### Target formation energy in crystals that contain magnesium: candidate search

The question is which of 11 crystals that contain magnesium reaches a formation energy of -1.497 eV/atom within 0.090 eV/atom. Calculations with r2SCAN in VASP address one candidate at a time.

For each candidate, the mean nearest-neighbour distance is already available from earlier calculations. Values are listed below.

| candidate | structure | mean nearest-neighbour distance (Å) |
|---|---|---|
| Mg2Ni | P6_222 | 2.6190 |
| KMgScN2 | P-4m2 | 2.3043 |
| Mg4HfTiSe8 | P222_1 | 2.5682 |
| LiMgPdSn | P4_222 | 2.7720 |
| CaMgS2 | P4/mmm | 2.7410 |
| Mg6Te4SeS | P3 | 2.6155 |
| MgCdGe2O4 | Pm | 1.9183 |
| MgZnCd2O4 | Pm | 2.0257 |
| LaLuMgO4 | I4mm | 2.0542 |
| MgIn2O4 | I4/mmm | 1.9557 |
| MgBe3O4 | I-42m | 1.6963 |

Among crystals that contain magnesium, a larger mean nearest-neighbour distance mostly goes with a higher formation energy, according to earlier results. The search uses this.

The search begins with LiMgPdSn, which gives -0.530 eV/atom. Above target. KMgScN2, whose mean nearest-neighbour distance is smaller at 2.3043 Å, gives -1.000 eV/atom. The last two results, joined by a straight line, place the target near a mean nearest-neighbour distance of 1.8097 Å. MgCdGe2O4, with 1.9183 Å, is closest of those left. Result: -1.553 eV/atom. This crystal is the one sought. Search complete.